# The volume per atom of HfO2 (P4_2/nmc) as a function of pressure, and where it meets the target

To see at which pressure HfO2 (P4_2/nmc) attains a volume per atom of 10.55 Å³, within 0.03 Å³, we run a sequence of calculations with PET-OMat-S+D3(BJ) in UPET. It is worth stating the constraint explicitly: the only settings available for runs are 0, 3, 6, 9 and 12 GPa.

At 0 GPa, the starting point, the result is 11.03 Å³. The value so far is too high. Since pressure lowers the volume per atom, the next setting should lie on the side this indicates, and so we take 3 GPa, which gives 10.85 Å³. Treating the last two runs as lying on a straight line, the target falls at about 8.0 GPa. At 9 GPa, the nearest available setting, we find 10.55 Å³. That lies within the tolerance of the target, so the search ends here.